To find the isotropic strain that brings the shortest interatomic distance of MgB2 (P6/mmm) to 1.781 Å within 0.002 Å, a series of PBE calculations was run in the unnamed code. Calculations are, however, available only at -3, -2, -1.5, -1, -0.5, 0, +0.5, +1, +1.5, +2, +2.5 and +3 %, so the answer must be drawn from these settings alone.

Starting at 0 %, one obtains 1.776 Å. It is known that stretching the lattice lengthens the bonds. As the result obtained so far is too low, the search moves accordingly to +2 %, where the value is 1.811 Å. On a linear estimate, the target should be met at approximately +0.29 %. The closest setting on offer is +0.5 %, and there the result is 1.784 Å. The search ends without success. Settings 0 % and +0.5 % are adjacent and bracket the target of 1.781 Å, yet both results fall outside the tolerance. Of these, +0.5 % comes closest, giving 1.784 Å, and a straight line between the two results would meet the target at roughly +0.31 %.